The target is a volume per atom of 10.52 Å³ for MgAl2SiO6 (P-3m1), within 0.04 Å³, and the setting to be found is the biaxial strain in the (0001) plane. All runs use PBE+D3(BJ) in VASP. The available settings are limited to -3, -1.5, 0, +1.5 and +3 %, and no runs are possible between or beyond them.

At −3 %, the first calculation gives 9.75 Å³. The value so far is too low. Since stretching a crystal usually gives it more volume, the next run moves to 0 %, which gives 10.16 Å³. Drawing a straight line through the last two results gives about +2.6 % for the target. The closest setting that can be run is +3 %. It gives 10.51 Å³. The run at +3 %, with 10.51 Å³, meets the target of 10.52 Å³. This took three runs in total.